The goal is a mean nearest-neighbour distance of 2.14 Å, with a tolerance of 0.02 Å. We go through 15 crystals of space group Imm2 that contain oxygen one at a time and calculate the mean nearest-neighbour distance with PBEsol in VASP 6.6.1.

For all candidates, the mean atomic mass is available beforehand, as listed below.

| candidate | mean atomic mass (u) |
|---|---|
| RbInPdO3 | 59.1 |
| LaScAl2O6 | 33.4 |
| HfTi2TaO8 | 48.6 |
| CdCu3Sn2O8 | 47.7 |
| NbFeIr2O8 | 55.1 |
| HfTaSnO6 | 63.8 |
| HfTi2VO8 | 37.8 |
| HfSi2SnO8 | 40.1 |
| HfTi2MoO8 | 41.5 |
| NaLi2N3O6 | 14.6 |
| SiSnC2O8 | 24.9 |
| HfTi2NbO8 | 41.3 |
| Hf2GeSnO8 | 56.4 |
| SiGe2SnO8 | 35.0 |
| LaLuAl2O6 | 46.4 |

For crystals of space group Imm2 that contain oxygen, earlier results indicate that the mean atomic mass and the mean nearest-neighbour distance mostly rise together. The search therefore picks candidates by their mean atomic mass.

For the first candidate, SiSnC2O8, the calculation yields a mean nearest-neighbour distance of 1.43 Å. This is too low, so the next candidate has a higher mean atomic mass: RbInPdO3, at 59.1 u. It gives 2.09 Å. Joining the last two results by a straight line gives a mean atomic mass of roughly 61.7 u. We take HfTaSnO6 (63.8 u), the nearest candidate left, and obtain 2.14 Å. The search therefore ends with this crystal as the one sought.